Which pressure puts the minimum optical phonon frequency of CdF2 (fluorite) at 244.74 cm⁻¹, within 3.00 cm⁻¹? Calculations with PET-OMAD-S in UPET 0.3.1 settle it. Runs are only available at 0, 2.5, 5 and 10 GPa.

A first run at 2.5 GPa gives 232.25 cm⁻¹. That falls short, and the direction isn't clear from one run. At 0 GPa I get 217.75 cm⁻¹. Drawing a straight line through the last two results gives about 4.7 GPa. At 5 GPa, the closest setting, the result is 246.34 cm⁻¹. That is close enough, so the search stops after three runs.

The table lists every run from above in the order it was made.

```
pressure (GPa)  min. optical phonon at Γ (cm⁻¹)
2.5                                      232.25
0                                        217.75
5                                        246.34
```